## Finding the thickness of a film with (010) faces at which OsSe2 (Pnnm) reaches a wanted mean nearest-neighbour distance

We look for the thickness of a film with (010) faces at which OsSe2 (Pnnm) has a mean nearest-neighbour distance of 2.428 Å (to within 0.001 Å), using SevenNet-l3i5 in SevenNet 0.13.0. Runs can be performed at 6, 8.9, 11.9 and 14.9 Å, but not at any intermediate setting.

The first calculation, at 14.9 Å, yields 2.438 Å. The first run used an end setting of the range and gave a value that is too high, so only settings on one side remain. We therefore continue with 11.9 Å, which gives 2.428 Å. This lies within the tolerance, which completes the search.